**What share of Ga replaced by Al brings the band gap of GaAs (zinc blende) to a target value**

The question is at which share of Ga replaced by Al the band gap of GaAs (zinc blende) reaches 1.93 eV, within 0.02 eV. I answered it with calculations using HSE06 in VASP. Structures came from an earlier relaxation with r2SCAN. Settings other than 0, 25, 50, 75 and 100 % could not be run, so only those values are covered.

Starting at 100 %, the result is 2.12 eV.
With the first run at the end of the range already too high, the search could only move one way. Running 50 % gave 1.86 eV.
Drawing a straight line through the last two points puts the target near 63 %. At 75 %, the closest setting available, the result is 1.92 eV.
That matches 1.93 eV within tolerance, so the search is done.